To determine the biaxial strain in the (001) plane at which MnO2 (rutile) attains a strain normal to the plane of -1.494 %, within 0.200 %, a series of PBEsol calculations was carried out in the unnamed plane-wave code. Calculations are available only at -2.4, -1.2, +1.2 and +2.4 %, so the search is confined to these settings.

The first calculation, at -1.2 %, gives 0.890 %. It is known that a crystal that is stretched in a plane usually gets thinner across it. As the result so far was too high, the search continued with +2.4 %, yielding -1.585 %. That result falls within the tolerance, which brought the search to an end. The runs suggest, on interpolation, that exactly -1.494 % is reached at about +2.27 %.